Using CP2K with PBE+D3, I searched for the biaxial strain in the (001) plane at which the band gap of ZnGeN2 (Pna2_1) comes to 1.675 eV, within 0.010 eV. For this check, the available settings are -2, -1, 0, +1 and +2 %, so the answer has to come from one of those.

The first calculation, at 0 %, gives 1.730 eV. The value is above the target, but one run says nothing about the slope. A second run at -2 % gives 1.802 eV. The result got worse, so the next run is on the other side, at +1 %, with 1.672 eV. Good enough. The search ends here, after three runs in total.